**Share of Se replaced by S and the density of SrSe (rock salt)**

r2SCAN calculations in VASP locate the share of Se replaced by S that gives SrSe (rock salt) a density of 4.1 g/cm³, within 0.1 g/cm³. The setup permits calculations at 0, 25, 50, 75 and 100 % and at no other settings.

The first run, at 25 %, gives 4.3 g/cm³. That lies above the target. One run cannot show which way to move, so the next run goes to 75 % and gives 3.8 g/cm³. The linear estimate from the last two runs puts the target near 45 %. We run the closest setting, 50 %, and get 4.1 g/cm³. That result meets the tolerance, and the search ends after three runs.